## Search for the share of La replaced by Y that sets the volume per atom of LaAlO3 (cubic perovskite)

For LaAlO3 (cubic perovskite), the share of La replaced by Y is sought at which the volume per atom equals 10.8 Å³ to within 0.1 Å³. Each run uses PBEsol in Quantum ESPRESSO. The available settings are limited to 0, 25, 50, 75 and 100 %.

The first run, at 100 %, gives 10.0 Å³. The first run sat at the limit of the available settings and fell short of the target. The next run, with 50 %, gives 10.4 Å³.

This step was in the right direction but too short. Continuing to 25 % gives 10.6 Å³. The target is not yet reached in this direction. At 0 %, further on, the value is 10.8 Å³. This meets the target of 10.8 Å³ within the tolerance, and no further runs are needed.